Density of BaZr2PbO6 (Amm2) as a function of biaxial strain in the (001) plane

Calculations with PBEsol in Quantum ESPRESSO 7.5 are used to find the biaxial strain in the (001) plane at which BaZr2PbO6 (Amm2) has a density of 7.214 g/cm³, within 0.020 g/cm³. No settings other than -2.4, -1.2, 0, +1.2 and +2.4 % can be used for runs.

At 0 %, a value of 7.111 g/cm³ is obtained in the first run.

Because stretching a crystal usually lowers its density, and the value so far is too low, the search was moved to -1.2 %. A value of 7.202 g/cm³ was found.

The tolerance is met, and the search is concluded after two runs.